Finding the biaxial strain in the (001) plane that gives Mg2As2O7 (C2/m) its target minimum direct gap

The question for Mg2As2O7 (C2/m) is at which biaxial strain in the (001) plane its minimum direct gap reaches 5.73 eV, within 0.01 eV. We answer it with PBE0@PBE calculations in GPAW 26.7.0. Before these calculations, the structures were relaxed with a different method, PBE. The choice is restricted to the settings we can actually run, which are -2, -1, 0, +1 and +2 %.

The first run, at +2 %, gives 5.59 eV.

The starting run used an end-of-range setting, and the result undershot. Only one side is left to try, so +1 % comes next, with a result of 5.64 eV.

A straight line through the last two runs reaches the target at about -0.8 %. The nearest available setting is -1 %, which gives 5.73 eV.

Good enough: it is inside the tolerance band around 5.73 eV, so no further runs are needed.